The task is to find which of 9 crystals of space group R3m has a mean nearest-neighbour distance of 2.770 Å, within 0.010 Å. The mean nearest-neighbour distance is calculated for one candidate at a time with PBE+D3(BJ) in GPAW 26.7.0. The table below lists the mean atomic mass of each candidate, which is already known.

| candidate | mean atomic mass (u) |
|---|---|
| VSbC2 | 49.18 |
| NbTe2 | 116.04 |
| NbS2 | 52.34 |
| Cd2AsBr | 94.91 |
| GaSe | 74.35 |
| InSbSe3 | 94.70 |
| NbSe2 | 83.62 |
| AlAuPI | 95.46 |
| TiSeS | 52.97 |

The search is guided by a trend seen in earlier results for crystals of space group R3m. Those with a higher mean atomic mass mostly also have a larger mean nearest-neighbour distance. For the first candidate, Cd2AsBr, the calculation gives 2.636 Å. That is too low, so the next candidate has a higher mean atomic mass: NbTe2, with 116.04 u. It gives 2.779 Å. This is the crystal the search was looking for.